The question considered here is the biaxial strain in the (0001) plane at which NaScO2 (R-3m) attains a volume per atom of 12.40 Å³, with a tolerance of 0.03 Å³. Calculations with PET-OMat-S, carried out in UPET 0.3.1, are used to answer it. Calculations are available only at -1, 0, +1 and +2 %.

Starting at 0 %, the calculation gives 12.02 Å³. The value obtained so far is too low. Since stretching a crystal usually gives it more volume, the next setting is +1 %, which gives 12.21 Å³. The last two results, joined by a straight line, point to about +2.0 %. The nearest available setting is used, at +2 %, and gives 12.41 Å³. This lies within the tolerance, and no further runs are required.